### Setting the uniaxial stress of Sr3ReH7 (P6_3/mmc) through the strain along [0001] under uniaxial stress

The strain along [0001] under uniaxial stress is sought at which the uniaxial stress of Sr3ReH7 (P6_3/mmc) reaches 1.29 GPa, within 0.30 GPa. This is answered by calculations with PBEsol in GPAW 26.7.0. The runs are limited to -3, -1.5, +1.5 and +3 %.

A first run at −3 % gives −3.03 GPa. −1.5 % is chosen next. The reason is that the current value is too low and more stretching needs more tensile stress. The run at −1.5 % gives −1.46 GPa. From a linear estimate, the target is expected near +1.1 %. So +1.5 % is used, as the closest setting. The result is 1.35 GPa. This is within the tolerance, and the search ends.

All runs described above are listed below in the order in which they were made.

| strain (%) | uniaxial stress (GPa) |
|---|---|
| −3 | −3.03 |
| −1.5 | −1.46 |
| 1.5 | 1.35 |